# Sr2Cu3O5 (Immm): setting the density by biaxial strain in the (100) plane

Goal of this search: a density of 6.19 g/cm³ for Sr2Cu3O5 (Immm), with a tolerance of 0.02 g/cm³. The setting varied is biaxial strain in the (100) plane. Calculations use PET-OMAD-S in UPET 0.3.1. Each run must use one of the listed settings. These are -3, -2, -1 and 0 %.

The search begins at −1 %, with a result of 6.16 g/cm³. Our value is too low. Because stretching a crystal usually lowers its density, the search moves toward −3 %. That run gives 6.30 g/cm³.

The target lies between the results at −3 % and −1 %. So −2 %, between the two, comes next. It gives 6.24 g/cm³. Between −2 % and −1 % lies the target, 6.19 g/cm³. These two settings are neighbours. Yet neither result is within the tolerance. The nearer one is −1 %, giving 6.16 g/cm³. Drawing a straight line between them, the target is reached at about −1.4 %.

The table below lists every run described above, in the order in which it was made.

\begin{tabular}{lr}
\hline
strain (\%) & density (g/cm³) \\
\hline
-1 & 6.16 \\
-3 & 6.30 \\
-2 & 6.24 \\
\hline
\end{tabular}